## Search over biaxial strain in the (010) plane for a target band gap in La2TiO5 (Pnma)

Calculations with PBEsol in Quantum ESPRESSO 7.5 serve to locate the biaxial strain in the (010) plane at which La2TiO5 (Pnma) reaches a band gap of 3.50 eV, within 0.01 eV. The available settings were limited to -2, -1, 0, +1 and +2 %.

The search begins at 0 %, with a result of 3.43 eV. This is too low, and one run does not show which way to go, so a second run is made at +1 %. It gives 3.40 eV. A straight line through the last two runs reaches the target at about −2.3 %. The nearest available setting is −2 %, which gives 3.50 eV. That result lies close enough to 3.50 eV, so no further run is needed.